Finding the share of Mg replaced by Cd that gives MgCN2 (R-3m) the wanted maximum zone-centre vibration frequency

Calculations with PBEsol in VASP were used to determine the share of Mg replaced by Cd for which MgCN2 (R-3m) reaches a maximum zone-centre vibration frequency of 2040 cm⁻¹, within 5 cm⁻¹. Calculations are available only at 0, 33.3, 66.7 and 100 %, so the answer is limited to these settings.

The first run, at 66.7 %, gives 2073 cm⁻¹.

This is too high, and since one run does not show which way to go, we made a second run at 0 %, which gives 2145 cm⁻¹.

A straight line through the last two runs reaches the target at about 97 %. The nearest available setting is 100 %, which gives 2042 cm⁻¹.

The target, 2040 cm⁻¹, is thus reached within the tolerance after three runs, and the search ends.